**Looking through crystals of two elements for a given volume per atom**

I want to find which of 11 crystals of two elements has a volume per atom of 14.9 Å³, within 1.0 Å³. I calculate the volume per atom one candidate at a time with PBE in VASP.

The candidates and their mean atomic masses, which are already known:

```
candidate	structure	mean atomic mass (u)
PbTe2	C2/m	154.13
Na3Sb2	R-3c	62.50
YbBe5	F-43m	36.35
BaTl	rock salt	170.86
NaTi2	P4/nmm	39.57
Be2Pd	I4/mcm	41.48
Al7Co8	Immm	44.02
MoSi2	Cmmm	50.71
Li3H2	R-3m	4.57
Sr2Br3	Pm-3m	82.99
Al6O	P1	25.41
```

Among crystals of two elements, a higher mean atomic mass has mostly gone with a larger volume per atom in earlier results, so I let that guide which candidate to try.

1. I start with PbTe2, which gives 34.0 Å³.
2. That is too high, so I take a crystal with a lower mean atomic mass: Sr2Br3, with 82.99 u. It gives 42.6 Å³.
3. The result for Sr2Br3 moved away from the target, against the rule of thumb, so the mean atomic mass is not all that counts. I continue the search. To bring the value down I go to a lower mean atomic mass: Li3H2 at 4.57 u gives 10.1 Å³.
4. Going by a straight line through the last two results, the target lies near a mean atomic mass of 16.15 u. The closest remaining candidate is Al6O, at 25.41 u, which gives 14.9 Å³.

The result is close enough to 14.9 Å³, which makes this the crystal I was after.